**Finding the thickness of a film with (111) faces that gives Li2S (antifluorite) the wanted mean nearest-neighbour distance**

At which thickness of a film with (111) faces does the mean nearest-neighbour distance of Li2S (antifluorite) reach 2.4179 Å, within 0.0006 Å? I answer this question with PET-MAD-S 1.6+D3(BJ) calculations in UPET. I can only run the calculation at the following settings: 6.6, 9.9, 13.1 and 16.4 Å.

I start with a run at 6.6 Å and obtain 2.4133 Å. My first run used a setting at the end of the range, and its value came out too low. Only settings on one side remain, so I try 13.1 Å next, which gives 2.4225 Å.

Since the results at 6.6 Å and 13.1 Å fall on either side of the target, I go to 9.9 Å, between the two, and obtain 2.4183 Å. That is close enough to the target of 2.4179 Å, and I stop after three runs.